The question is at which biaxial strain in the (100) plane the mean nearest-neighbour distance of Sn4Se3S5 (Cm) reaches 2.581 Å, within 0.002 Å. I answered it with PBEsol calculations in VASP. We can only run at -4.5, -3, -1.5 and 0 %, which means the closest match among those is the best we can report.

The first setting tried is 0 %, which gives 2.608 Å. The current value is too high, and stretching a crystal usually moves its atoms apart. That makes −1.5 % the sensible next step. It gave 2.596 Å. The linear estimate from the last two runs is about −3.4 %. I used the nearest available setting, −3 %, and got 2.581 Å. That's within the tolerance, so the search is done.